Exercise: the biaxial strain in the (110) plane that gives ZnGeP2 (I-42d) a chosen in-plane stress

Problem: for ZnGeP2 (I-42d), which biaxial strain in the (110) plane brings the in-plane stress to -1.108 GPa within 0.200 GPa? Each trial is an LDA calculation in CP2K. Runs are possible only at -1, -0.5, +0.5 and +1 %.

Run 1, at +0.5 %, gives 0.961 GPa.

With the value too high and given that more stretching needs more tensile stress, the search moves to -0.5 %. Result: -0.968 GPa. This lies within the tolerance, so the search ends after two runs.